Crystals that contain sulfur screened by minimum direct gap

Among 13 crystals that contain sulfur, one is sought whose minimum direct gap lies within 0.08 eV of 0.66 eV. Each candidate is calculated in turn with LDA in Quantum ESPRESSO 7.5.

The candidates and their formation energy, as obtained in earlier calculations, are set out below.

<table>
<tr><th>candidate</th><th>formation energy (eV/atom)</th></tr>
<tr><td>RbLiS (P4/nmm)</td><td>-1.3494</td></tr>
<tr><td>Mo2TeSeS2 (P3m1)</td><td>-0.7448</td></tr>
<tr><td>WMoSe2S2 (P-6m2)</td><td>-0.8387</td></tr>
<tr><td>LiBS2 (P3m1)</td><td>-0.6673</td></tr>
<tr><td>Mg3ZnS4 (P4/mmm)</td><td>-1.3482</td></tr>
<tr><td>K2S (antifluorite)</td><td>-1.1880</td></tr>
<tr><td>PdPtSe2S2 (P2_1/c)</td><td>-0.3331</td></tr>
<tr><td>Ga4TeSeS2 (P3m1)</td><td>-0.5253</td></tr>
<tr><td>CdPbS2 (P-4m2)</td><td>-0.4571</td></tr>
<tr><td>BeHgS2 (R3m)</td><td>-0.5810</td></tr>
<tr><td>NaAg3S2 (Fd-3m)</td><td>-0.3745</td></tr>
<tr><td>Be3CdSe3S (R3m)</td><td>-0.7368</td></tr>
<tr><td>ZnCd2SeS2 (Cm)</td><td>-0.6755</td></tr>
</table>

Earlier results for crystals that contain sulfur show that those with a higher formation energy mostly have a smaller minimum direct gap. This guides the choice of candidates.

The first candidate is Mg3ZnS4, and its minimum direct gap comes out at 1.56 eV.

This is too high, so a crystal with a higher formation energy is taken next: K2S, with -1.1880 eV/atom. It gives 2.64 eV.

The result for K2S moved away from the target, contrary to the working rule, so the formation energy is not all that counts. The search continues. Since the value lies above the target, NaAg3S2 is chosen for its higher formation energy of -0.3745 eV/atom. Its result is 1.00 eV.

Too high. Moving to a higher formation energy, the search takes PdPtSe2S2, whose formation energy is -0.3331 eV/atom, and obtains 0.61 eV.

This crystal meets the target of 0.66 eV, which concludes the search after four runs.